The maximum zone-centre phonon frequency without LO shift of 13 crystals of space group P4/mmm is not yet known. One with 255 cm⁻¹, within 20 cm⁻¹, is wanted. They are calculated one at a time with r2SCAN in the unnamed plane-wave code. The table below gives the volume per atom of each candidate, taken from earlier calculations.

\begin{tabular}{lr}
\hline
candidate & volume per atom (Å³) \\
\hline
NbCo2Ru & 12.7 \\
Ti2TaRu3 & 14.8 \\
TiAlPt2 & 14.8 \\
YScN2 & 13.1 \\
TaVC2 & 10.2 \\
SrCaSn2O6 & 13.2 \\
ZnSnPF & 18.8 \\
CoNiSi4 & 12.6 \\
In2Cu & 21.1 \\
Ti2CuRu & 14.3 \\
HfTiGe2 & 18.7 \\
HfTaNb2C4 & 11.5 \\
ZrAlCN & 11.2 \\
\hline
\end{tabular}

In crystals of space group P4/mmm, volume per atom and maximum zone-centre phonon frequency without LO shift mostly move in opposite directions, according to earlier results. So a larger volume per atom points to a lower maximum zone-centre phonon frequency without LO shift. This guides the choice.

First comes HfTaNb2C4, with a maximum zone-centre phonon frequency without LO shift of 642 cm⁻¹. The value is too high. So the next pick is HfTiGe2, whose volume per atom is larger, at 18.7 Å³. It gives 255 cm⁻¹. This crystal meets the target of 255 cm⁻¹. The search stops here.